The question here is which of 8 crystals that contain silicon has a Fermi velocity of 10.1 ×10⁵ m/s, within 0.2 ×10⁵ m/s. The Fermi velocity was calculated with r2SCAN+rVV10 in VASP, for one candidate at a time. All structures were taken from an earlier relaxation with rev-vdW-DF2.

The mean atomic mass of every candidate is known in advance and is listed below.

```
candidate  structure  mean atomic mass (u)
InCuSi          I4mm                    69
InAgSi          I4mm                    84
SnGeSiC          R3m                    58
NbSiSnC          R3m                    63
ZnSiN2         P-6m2                    30
SiPbAsP          R3m                    85
SiSnPbC         Pmm2                    92
InAuSi          I4mm                   113
```

In earlier results for crystals that contain silicon, the mean atomic mass and the Fermi velocity mostly rise together, so that a higher mean atomic mass goes with a higher Fermi velocity. We use this to pick candidates.

1. For the first candidate, SiSnPbC, the calculation yields a Fermi velocity of 9.5 ×10⁵ m/s.
2. This is below the target, so we turned to InAuSi, whose mean atomic mass of 113 u is higher. Its result is 10.2 ×10⁵ m/s.

The search is complete: this is the crystal being looked for.